Question: at which biaxial strain in the (0001) plane does the band gap of Ga2O3 (R-3c) reach 2.758 eV, within 0.030 eV? Answered by calculations with PBE in CP2K 2026.2. All structures had been relaxed with PBEsol prior to the calculations. Only the following settings are open for runs: -2, -1, 0, +1 and +2 %.

Initial setting −1 %. Result: 2.822 eV.

Result too high, direction unknown from one point. Run at 0 % gives 2.679 eV. Search ended without a match. The results for −1 % and 0 %, which are neighbouring settings, lie on either side of 2.758 eV, both outside tolerance. −1 % is closest at 2.822 eV. Interpolated setting for the target: about −0.6 %.